The question is which share of S replaced by I brings the maximum gap near the Fermi level of CdS (zinc blende) to 0.791 eV, within 0.005 eV. Calculations with LDA in VASP answer it. Before these calculations, all structures had been relaxed with r2SCAN. The available settings are limited to 0, 3.7, 6.25 and 12.5 %.

First run, at 3.7 %: 0.806 eV. The result exceeds the target, but one point does not fix the direction. Second run at 12.5 %: 0.693 eV. Target between 3.7 % and 12.5 %. Intermediate run at 6.25 %: 0.793 eV. The target is 0.791 eV, and this result is within tolerance. The search ends after three runs. Interpolating between the runs gives about 6.38 % for exactly 0.791 eV.